Which share of Si replaced by Sn gives TiSi3O8 (P3m1) a lattice parameter a of 5.3795 Å, to within 0.0400 Å? Runs with rigid-ion Morse in LAMMPS 22 Jul 2025 settle the question. For this task, you pick your runs from 0, 33.3, 66.7 and 100 % and from nothing else.

Run one uses 33.3 % and returns 5.6420 Å.

Too high, and with only one point you cannot tell the direction. The next run, at 66.7 %, gives 5.8913 Å.

Since the result moved away from the target, you go the other way to 0 %. The result is 5.3827 Å.

With this result the search is complete.